### A search among films with (11-20) faces for a given ionisation energy

We searched among 11 films with (11-20) faces for one with an ionisation energy of 4.772 eV, within 0.050 eV, calculating the ionisation energy with PBE in VASP for one candidate at a time. Earlier calculations provide the band gap for each candidate, and these values are collected in the following table.

| candidate | crystal structure | film | band gap (eV) |
|---|---|---|---|
| Mg3HgSeS3(11-20) | P3m1 | 10.3 Å | 1.8 |
| GdYSb2(11-20) | R-3m | 4.4 Å | 0.5 |
| AlInP2(11-20) | R3m | 8.1 Å | 1.5 |
| GdAgS2(11-20) | R3m | 6.6 Å | 0.7 |
| AlInSbAs(11-20) | P3m1 | 15.3 Å | 0.6 |
| HgCdTe2(11-20) | R3m | 7.0 Å | 1.0 |
| AlInHgO4(11-20) | R3m | 5.0 Å | 1.7 |
| MgZnCdTe3(11-20) | P3m1 | 9.1 Å | 1.8 |
| Mg2SeS(11-20) | R3m | 6.2 Å | 2.7 |
| GaAl3N4(11-20) | R-3m | 5.8 Å | 0.3 |
| AlGaPN(11-20) | P3m1 | 5.3 Å | 1.0 |

For films with (11-20) faces, a larger band gap has mostly been found alongside a higher ionisation energy in earlier results, which informed the order in which candidates were examined.

The first candidate, HgCdTe2(11-20), gives an ionisation energy of 5.119 eV. The value exceeds the target, and we therefore selected AlInSbAs(11-20), whose band gap of 0.6 eV is smaller. Its calculation gives 4.843 eV. A straight line through the last two results puts the target at a band gap of about 0.5 eV. Of the candidates left, GdYSb2(11-20) comes nearest, with 0.5 eV. It gives 4.319 eV. Taken together with the rule that guided the search, the results so far place the desired crystal at a band gap between 0.5 eV and 0.6 eV. None of the candidates that remain untried falls within this interval, so the search ends here without a match. The closest value obtained was that of AlInSbAs(11-20), at 4.843 eV.